**A target band gap among films that contain oxygen**

This search asks which of 12 films that contain oxygen reaches a band gap of 2.399 eV, within 0.200 eV. We use PBE+D4 in CP2K and calculate one candidate at a time.

For each candidate, the mean nearest-neighbour distance is known from previous calculations. These values are collected here.

| candidate | crystal structure | film | mean nearest-neighbour distance (Å) |
|---|---|---|---|
| Zn3SO2(10-10) | – | 8 Å, S at the surface | 2.02 |
| Al2O3(0001) | R-3c | 8.7 Å | 1.80 |
| ZnO(10-10) | – | 8 Å, O at the surface | 1.92 |
| KBrO3(11-20) | R3m | 5.9 Å | 1.92 |
| Zn3SeO2(10-10) | – | 8 Å, Se at the surface | 2.04 |
| MgO(11-20) | P6_3/mmc | 5.2 Å | 2.00 |
| CaSO4(110) | F-43m | 12.0 Å | 1.63 |
| Li2In2S3O(11-20) | – | 8 Å, O at the surface | 2.21 |
| SiO2(001) | rutile | 6.7 Å | 1.71 |
| Bi2SeO2(101) | I4/mmm | 11.2 Å | 2.38 |
| Bi2TeO2(101) | I4/mmm | 7.7 Å | 2.40 |
| Zn3TeO2(10-10) | – | 8 Å, Te at the surface | 2.08 |

To choose among the candidates, we relied on a trend seen in earlier results for films that contain oxygen: a larger mean nearest-neighbour distance mostly goes with a smaller band gap.

We begin the search with ZnO(10-10) and obtain a band gap of 1.001 eV. That lies below the target, so we move to SiO2(001), which has a smaller mean nearest-neighbour distance of 1.71 Å. The calculation gives 2.335 eV. The crystal SiO2(001) meets the target with 2.335 eV, after two runs.